The search covers 9 crystals of three elements for an elastic constant C12 of 48.9 GPa ± 5.0 GPa. Each candidate is calculated separately with PBEsol in GPAW 26.7.0.

The table lists the volume per atom of every candidate, taken from earlier calculations.

```
candidate                   volume per atom (Å³)
Sc5InN6 (P4/mmm)                          11.378
AlCu2Ag (Heusler)                         13.528
LiGaS2 (P-3m1)                            16.272
InCuPt2 (P4/mmm)                          15.186
LiSbTe2 (R-3m)                            27.288
AlCuTe2 (I-42d)                           26.863
CsGeCl3 (cubic perovskite)                28.083
GaCuTe2 (I-42d)                           26.801
TaAgO3 (cubic perovskite)                 12.397
```

Earlier results for crystals of three elements mostly pair a larger volume per atom with a lower elastic constant C12. The next candidate is chosen on that basis.

The first candidate is LiGaS2, with an elastic constant C12 of 55.4 GPa. The result is above target. Next is GaCuTe2, with a larger volume per atom of 26.801 Å³, giving 45.9 GPa. With this result inside the tolerance, this crystal is the answer. The search ends.